**Searching crystals of four elements for a target transverse speed of sound**

This search looks for a transverse speed of sound of 2.2 km/s, within 0.1 km/s, among 10 crystals of four elements, calculating one candidate at a time with PET-MAD-S 1.6 in UPET. The volume per atom of every candidate is known from earlier calculations:

```
candidate,structure,volume per atom (Å³)
Ru2SnSeS2,Pc,17.9
CsGeI2F,P4/mmm,33.2
CaAl4PbSe8,P422,25.9
VW2Si4Ge2,Fmmm,13.7
Li2In2SeS3,C2,23.6
K6NbPSe8,R3,31.9
V3W2MoSi3,I4mm,13.9
TaWCN,Cm,10.7
CuPtIrRu,P3m1,13.9
GaPt6SiGe,P-6,15.1
```

Among crystals of four elements, earlier results link a larger volume per atom to a lower transverse speed of sound in most cases. The search uses this. The first run, on Ru2SnSeS2, yields 3.4 km/s. The value exceeds the target, which points to a larger volume per atom. CaAl4PbSe8, with 25.9 Å³, gives 2.1 km/s. This crystal is the one sought, and the search ends.